**Finding the thickness of a film with (001) faces that gives NaH (rock salt) a chosen minimum direct gap**

In this part I wanted to find out at which thickness of a film with (001) faces the minimum direct gap of NaH (rock salt) reaches 4.9 eV, within 0.1 eV. To answer this I ran calculations with r2SCAN+D3(BJ) in GPAW. All structures were taken from an earlier relaxation with r2SCAN. My calculations are limited to the settings 7.2, 9.6, 11.9 and 14.3 Å.

For a starting point I chose 14.3 Å. This gave 4.4 eV. I began with the extreme setting, but the value it gave was too low. All remaining settings lay on one side of it. With 9.6 Å I obtained 4.6 eV. Since the change was in the right direction but too small, I continued to 7.2 Å and got 4.8 eV. Because this result is within the tolerance of the target, I did not need any further runs.